# Lattice parameter a of TaAl3 (I4/mmm) as a function of pressure

Question: at which pressure does the lattice parameter a of TaAl3 (I4/mmm) reach 3.7241 Å, within 0.0060 Å? The answer is obtained from vdW-DF-C09 calculations in SIESTA. Calculations are available only at 0, 4, 8 and 16 GPa.

An initial calculation at 0 GPa gives 3.8454 Å. The result is too high. The next setting, 4 GPa, was taken on the side indicated by the fact that pressure usually shortens the lattice parameters. It gave 3.8096 Å. The straight line through the previous two results meets the target at roughly 13.6 GPa, so the next run is at 16 GPa, the closest setting available. It gives 3.7255 Å. This is within the tolerance of the target, and the search ends.

Runs are tabulated below in the sequence in which they were performed.

| pressure (GPa) | a (Å) |
|---|---|
| 0 | 3.8454 |
| 4 | 3.8096 |
| 16 | 3.7255 |